What we set out to find was the strain along [11-20] under uniaxial stress that brought the density of TaSiC2 (P3m1) to 8.139 g/cm³ within 0.010 g/cm³, using LDA calculations in VASP 6.6.1. Only the settings -4.5, -3, -1.5 and 0 % are admissible for the calculations.

Our first try was at 0 %, which came out at 8.076 g/cm³. At this point the value was too low. We knew that stretching a crystal usually lowers its density, so we moved to -1.5 %, which gave 8.143 g/cm³. This result was close enough to the target of 8.139 g/cm³, and the search ended after two runs.